**Mean nearest-neighbour distance of NaCl (rock salt) as a function of pressure**

For NaCl (rock salt), we searched for the pressure at which the mean nearest-neighbour distance equals 2.7763 Å to within 0.0100 Å, using PET-OMat-S as implemented in UPET. The setting can take only the values 0, 2, 4, 6 and 8 GPa, and no other values were available for the calculations.

A first run at 0 GPa gives 2.8474 Å. Our value is too high. We know that pressure usually brings the atoms closer together, so the next setting to try is 2 GPa, and it yields 2.7794 Å. With this, the target of 2.7763 Å is met within the tolerance, and the search is finished after two runs.